One at a time, 15 crystals of two elements are calculated with PBE in Quantum ESPRESSO 7.5 until one shows a heat capacity at 300 K of 19.10 J/(K·mol of atoms), within 0.50 J/(K·mol of atoms).

Values of the volume per atom for all candidates are available from earlier calculations and appear below.

| candidate | structure | volume per atom (Å³) |
|---|---|---|
| Li2Se | antifluorite | 18.0 |
| AlAs | zinc blende | 23.6 |
| BeO | wurtzite | 7.0 |
| YS | rock salt | 21.1 |
| PbTe | rock salt | 35.3 |
| BaSe | rock salt | 37.0 |
| ZrC | rock salt | 13.0 |
| KF | rock salt | 19.7 |
| BeTe | zinc blende | 22.7 |
| LaS | rock salt | 25.5 |
| KI | rock salt | 45.8 |
| ScS | rock salt | 17.8 |
| InTe | rock salt | 30.9 |
| TiB2 | P6/mmm | 8.6 |
| NaF | rock salt | 13.1 |

Since earlier results for crystals of two elements show a larger volume per atom mostly going with a higher heat capacity at 300 K, the candidates are chosen accordingly. To begin with, YS is calculated and yields 23.80 J/(K·mol of atoms). Too high a result calls for a smaller volume per atom, and TiB2, with 8.6 Å³, gives 14.85 J/(K·mol of atoms). Taking a straight line through the last two results, a volume per atom of about 14.5 Å³ should meet the target. This makes NaF, at 13.1 Å³, the next choice, and it gives 23.89 J/(K·mol of atoms). By a linear estimate from the last two results, the target corresponds to a volume per atom of about 10.7 Å³. The closest remaining candidate, ZrC at 13.0 Å³, gives 19.27 J/(K·mol of atoms). The crystal thus meets the target within the tolerance, and the search ended.